This section searches 12 crystals that contain arsenic for a mean nearest-neighbour distance of 1.956 Å ± 0.009 Å. Calculations use LDA in CP2K, one candidate at a time.

Known values of mean atomic mass for all candidates:

| candidate | structure | mean atomic mass (u) |
|---|---|---|
| B3AsP2 | Cm | 28.2 |
| Al5Sb4As | R3m | 69.7 |
| GaInAs2 | Aem2 | 83.6 |
| Al2InSbAs2 | Imm2 | 73.4 |
| Al4As3P | Cm | 45.5 |
| AlIn3As2P2 | Cmm2 | 72.9 |
| V2SiAs2S2 | P-6m2 | 49.1 |
| Ga3As2P | P3m1 | 65.0 |
| GeSnAs2 | R3m | 85.3 |
| GaIn3Sb2As2 | Pmm2 | 100.9 |
| CsYNi4As4 | C2/m | 75.6 |
| In2AsP | P-4m2 | 83.9 |

In earlier results for crystals that contain arsenic, mean atomic mass and mean nearest-neighbour distance mostly rise together: a higher mean atomic mass means a larger mean nearest-neighbour distance. This informs which candidate is tried. First calculated: In2AsP, with a mean nearest-neighbour distance of 2.560 Å. Since the value is above the target, B3AsP2 is chosen for its lower mean atomic mass (28.2 u). Result: 1.954 Å. The crystal sought has been found, after two runs.